## Biaxial strain in the (001) plane as a control parameter for the band gap of GaIn3P4 (Amm2)

The target is a band gap of 0.949 eV for GaIn3P4 (Amm2), within 0.010 eV. The corresponding biaxial strain in the (001) plane is located by a sequence of r2SCAN calculations in VASP. Within the present scheme, calculations are possible exclusively at 0, +0.75, +1.5 and +2.25 %.

Starting at 0 %, the calculation returns 0.970 eV. The search began at an extreme of the available settings. The value obtained there was too high, which leaves only settings on one side. Of these, +0.75 % is taken next and gives 0.944 eV. This value meets the target of 0.949 eV within the tolerance, and no further run is needed. The setting at which the value would be exactly 0.949 eV is estimated by interpolation as about +0.606 %.